# Screening of crystals of space group R-3m by mean nearest-neighbour distance

Which of 10 crystals of space group R-3m has a mean nearest-neighbour distance of 1.9595 Å, within 0.0400 Å? The mean nearest-neighbour distance is calculated for one candidate at a time, with LDA in GPAW. Known values of the mean atomic mass for the candidates are given in the following table.

| candidate | mean atomic mass (u) |
|---|---|
| LiCoO2 | 24.5 |
| BaCN2 | 44.3 |
| PtRh | 149.0 |
| Mg2ZnCu3 | 50.8 |
| KYS2 | 48.0 |
| NaLaO2 | 48.5 |
| RbYS2 | 59.6 |
| Mg2Cu3Ag | 57.9 |
| Ti3TaCo12 | 64.5 |
| Ca2AsBr | 58.7 |

Among crystals of space group R-3m, a higher mean atomic mass has mostly been found together with a larger mean nearest-neighbour distance in earlier results, and the selection was guided accordingly.

Mg2Cu3Ag is calculated first. A mean nearest-neighbour distance of 2.6014 Å is obtained.

A crystal with a lower mean atomic mass is required, as the last value is too high. LiCoO2, whose mean atomic mass is 24.5 u, yields 1.9370 Å.

The target 1.9595 Å is thereby met, so this crystal was taken as the one looked for.